Among 13 crystals that contain tellurium, we look for a minimum direct gap of 0.74 eV, within 0.04 eV. The minimum direct gap of each candidate is calculated in turn, with LDA in CP2K. The following table gives the formation energy for each candidate, as obtained in earlier calculations.

\begin{tabular}{lrr}
\hline
candidate & structure & formation energy (eV/atom) \\
\hline
Ga2Te5 & I4/m & -0.221 \\
Mg5TeS4 & I4/m & -1.319 \\
Mg2Zn2CdTe5 & I-4m2 & -0.555 \\
Ga2TeSe & P6\_3mc & -0.420 \\
Al2HgTe4 & P-42m & -0.377 \\
LaYTe3 & P3m1 & -1.365 \\
Sb2TeSeS & R3m & -0.171 \\
Zn4TeSe3 & Pmm2 & -0.605 \\
Mg3TeSe2 & P3m1 & -1.034 \\
Zn5HgTe4Se2 & P3m1 & -0.417 \\
ZnCd3Te4 & P3m1 & -0.364 \\
Ge4SnTe4Se & R3m & -0.130 \\
Hg3Pb2Te5 & I-4m2 & -0.088 \\
\hline
\end{tabular}

Among crystals that contain tellurium, a higher formation energy has mostly gone with a smaller minimum direct gap in earlier results. This tells us where to look first.

The search starts at Hg3Pb2Te5, and the minimum direct gap we obtain is 0.57 eV. The result is below the target, so the next candidate should have a lower formation energy. We take Ga2Te5, whose formation energy is −0.221 eV/atom, and get 0.74 eV. This result agrees with 0.74 eV within the tolerance, and the search ends with this crystal after two runs.